# Searching crystals of space group I-42m for a target band gap

Which of the 10 crystals of space group I-42m reaches a band gap of 1.54 eV, within 0.06 eV, follows from calculations with LDA in CP2K 2026.2, run for one candidate at a time. Earlier calculations give the volume per atom of each candidate, as the following table lists.

<table>
<tr><th>candidate</th><th>volume per atom (Å³)</th></tr>
<tr><td>GaInTl2Se4</td><td>25.5</td></tr>
<tr><td>Al4AsP3</td><td>20.6</td></tr>
<tr><td>Al2SnPbO6</td><td>10.3</td></tr>
<tr><td>KAg2SbTe4</td><td>34.6</td></tr>
<tr><td>CsAg2SbTe4</td><td>35.2</td></tr>
<tr><td>RbAg2SbTe4</td><td>33.8</td></tr>
<tr><td>CdCu2SnSe4</td><td>23.5</td></tr>
<tr><td>NaAg2SbTe4</td><td>33.6</td></tr>
<tr><td>K3VO4</td><td>18.8</td></tr>
<tr><td>AlIn3Se4</td><td>24.9</td></tr>
</table>

Earlier results for crystals of space group I-42m show that those with a larger volume per atom mostly have a smaller band gap. This guides the choice of candidates.

1. The first candidate is GaInTl2Se4. Its band gap is 0.16 eV.
2. The result falls short of the target. The search moves to a smaller volume per atom and takes Al4AsP3 (20.6 Å³), which gives 1.34 eV.
3. A straight line through the last two results reaches the target at a volume per atom near 19.8 Å³. Nearest among those left is K3VO4 (18.8 Å³), with a result of 3.73 eV.

After three runs, the search stops with no crystal found. The results and the guiding rule give the wanted crystal a volume per atom between 18.8 Å³ and 20.6 Å³, yet none of the untried candidates lies there. Al4AsP3 comes closest, with 1.34 eV.